Using PET-OMat-S calculations in UPET 0.3.1, one crystal at a time, we look among 14 crystals of space group R3 that contain oxygen for a minimum optical phonon frequency of 85 cm⁻¹, within 3 cm⁻¹. For each candidate, the bulk modulus has been calculated before, and we gather these values in the table below.

| candidate | bulk modulus (GPa) |
|---|---|
| InFe3O6 | 171.8 |
| CrFe3O6 | 189.8 |
| ScGaBi2O6 | 101.5 |
| Ni3SO6 | 157.5 |
| TiNbMn2O6 | 148.3 |
| ScAlBi2O6 | 111.8 |
| AlFe2SbO6 | 171.8 |
| SrFeReAsO6 | 70.0 |
| NaFeBi2O6 | 97.8 |
| BaHfAl2O6 | 141.1 |
| Fe2SnPbO6 | 128.8 |
| ScBBi2O6 | 68.2 |
| ScRuBi2O6 | 113.7 |
| YFeBi2O6 | 91.5 |

For crystals of space group R3 that contain oxygen, earlier results indicate that bulk modulus and minimum optical phonon frequency mostly rise together: those with a higher bulk modulus tend to have a higher minimum optical phonon frequency. We let this steer the search.

First we calculate SrFeReAsO6 and obtain a minimum optical phonon frequency of 62 cm⁻¹. That falls short, so we pick a candidate with a higher bulk modulus, namely YFeBi2O6 (91.5 GPa), which yields 75 cm⁻¹. The straight line through the two latest results meets the target at a bulk modulus of about 108.0 GPa. Among the remaining crystals ScAlBi2O6, with 111.8 GPa, is closest, and its result is 79 cm⁻¹. A linear estimate from the last two points places the target at a bulk modulus of roughly 142.2 GPa. We therefore take BaHfAl2O6 (141.1 GPa), the nearest of those left, and obtain 151 cm⁻¹. If the last two results are joined by a straight line, the target falls at a bulk modulus of about 114.2 GPa. The remaining candidate closest to this is ScRuBi2O6, with 113.7 GPa, and we find 75 cm⁻¹. From a linear estimate through the last two results, the target should lie at a bulk modulus near 117.3 GPa. Of the candidates still open, Fe2SnPbO6 at 128.8 GPa is nearest. It gives 84 cm⁻¹. This crystal is therefore the one we were looking for.